Screening crystals that contain aluminium for a given electronic permittivity

The task is to find an electronic permittivity of 6.66, within 0.20, among 13 crystals that contain aluminium. Candidates are calculated one at a time using PBE in the unnamed plane-wave code. The table lists the band gap for each candidate, taken from earlier calculations.

| candidate | structure | band gap (eV) |
|---|---|---|
| GaAlN2 | P-4m2 | 2.65 |
| Al3GaS6 | R3 | 1.86 |
| Sc4AlInN6 | C2 | 1.08 |
| ScAlB2N4 | P-42m | 2.16 |
| Ga3AlN4 | Pm | 2.21 |
| Sc2AlInN4 | Cm | 1.33 |
| AlN | rock salt | 4.44 |
| Ga3AlN4 | Cm | 2.22 |
| ScAlIn2N4 | P-42m | 1.38 |
| AlGa5N6 | P31m | 2.09 |
| AlCuS2 | I-42d | 1.64 |
| YAlO3 | R-3c | 5.06 |
| AlGa5P6 | P3m1 | 1.37 |

For crystals that contain aluminium, earlier results link a larger band gap to a lower electronic permittivity in most cases. Candidates are picked with this in mind.

1. The calculation for AlGa5N6, the first candidate, yields an electronic permittivity of 5.70.
2. The value is short of the target, so we pick ScAlIn2N4, whose band gap is smaller at 1.38 eV. The calculation gives 6.71.

This is within the tolerance, so this crystal is the one sought.